The task is to find the strain along [001] under uniaxial stress that gives Hf2Si2SeS (P4mm) a maximum zone-centre phonon frequency without LO shift of 347.9 cm⁻¹ within 0.6 cm⁻¹. Each run is a PBE calculation in GPAW 26.7.0. Calculations can only be done at 0, +0.5, +1 and +1.5 %.

A first calculation at +1.5 % returns 352.6 cm⁻¹. The opening run was at the limit of the settings and gave too high a value. All other settings are therefore on the same side, and +1 % came next. It returned 349.7 cm⁻¹. From the last two runs, a linear estimate lands at about +0.69 %. At +0.5 %, the closest setting available, the result is 346.6 cm⁻¹. There is no setting between +0.5 % and +1 %, and the target of 347.9 cm⁻¹ sits between their results without either being within the tolerance. The closest is +0.5 %, giving 346.6 cm⁻¹. A linear estimate for the target is about +0.71 %.